Which of 12 crystals that contain gallium has a bulk modulus of 197 GPa, within 6 GPa? We calculate the bulk modulus with PET-MAD-S 1.6 in UPET, one candidate at a time. The following table collects the mean nearest-neighbour distance of each candidate from earlier calculations.

| candidate | mean nearest-neighbour distance (Å) |
|---|---|
| Th3Al2GaRh3 (Amm2) | 2.78 |
| AlGa5InSb7 (R3m) | 2.67 |
| Ga10SbAs2P7 (Pm) | 2.38 |
| Sc2AlGa3As6 (P31m) | 2.48 |
| AlGa2As2N (I-4m2) | 2.25 |
| Ga2InSb2As (Cm) | 2.57 |
| AlGa4P5 (Imm2) | 2.36 |
| Mg4GaBi (R-3m) | 2.77 |
| YGa2N3 (P-3m1) | 2.20 |
| Sc3GaN4 (I4/mmm) | 2.19 |
| Ga2InN3 (Immm) | 2.11 |
| AlGa2InSb2As2 (Pm) | 2.55 |

Earlier results tell us something helpful about crystals that contain gallium: those with a larger mean nearest-neighbour distance mostly have a lower bulk modulus. We let this guide the search.

We start with AlGa2InSb2As2. The calculation gives 54 GPa. The result is below the target. Following the rule of thumb, we move to a smaller mean nearest-neighbour distance and choose Ga2InN3 (2.11 Å), which gives 224 GPa. From a linear estimate through the last two points, the target lay near a mean nearest-neighbour distance of 2.18 Å. The nearest candidate left was Sc3GaN4, with 2.19 Å. Its result was 200 GPa. This is within the tolerance of the target, so this crystal is the one we were looking for.